At which biaxial strain in the (001) plane does the minimum direct gap of MgZnO2 (C2/m) reach 2.036 eV, within 0.020 eV? To answer this I ran calculations with PBE in CP2K. The crystal structures had been relaxed beforehand with PBEsol. As it stands, we can compute results at -1.5, 0, +1.5 and +3 % and at no other settings.

The first run, at 0 %, gave 2.412 eV. Since the value was too high and the direction was not yet known, I made a second run at −1.5 %, obtaining 2.535 eV. The last step went the wrong way, so the next run was on the other side, at +3 %. It gave 2.038 eV. With this result the target is met within the tolerance, after three runs.